The question here is which biaxial strain in the (001) plane brings the density of In2O3 (Pbcn) to 7.38 g/cm³, within 0.01 g/cm³. We answer it with r2SCAN calculations in VASP. Results can be obtained for 0, +0.5, +1 and +1.5 % and nothing in between.

To begin with, a run at 0 % gives 7.43 g/cm³. The value so far is too high. Since stretching a crystal usually lowers its density, the next setting to try is +1 %, which gives 7.35 g/cm³.

Drawing a straight line through the last two results puts the target near +0.62 %. We take +0.5 %, the closest setting on offer, and get 7.39 g/cm³. With this result inside the tolerance, the search is complete after three runs.